A volume per atom of 25.6 Å³, within 0.3 Å³, was sought for SiPbAs2 (R3m) by varying the pressure. All runs were performed with PET-MAD-S 1.6+D3(BJ) in UPET 0.3.1. Runs are restricted to the settings 0, 1.5, 3, 4.5 and 6 GPa.

A first run was made at 0 GPa and gave 29.1 Å³. Because pressure lowers the volume per atom, a value that is too high indicates on which side the next setting should lie. Accordingly, 1.5 GPa was tried, with a result of 27.5 Å³. By a linear estimate, the target is reached at about 3.3 GPa. The run at the nearest setting, 3 GPa, yielded 26.5 Å³. A linear estimate from the last two runs places the target near 4.3 GPa. The run was made at 4.5 GPa, the closest setting available, and gave 25.7 Å³. As this falls within the tolerance, no further settings were examined.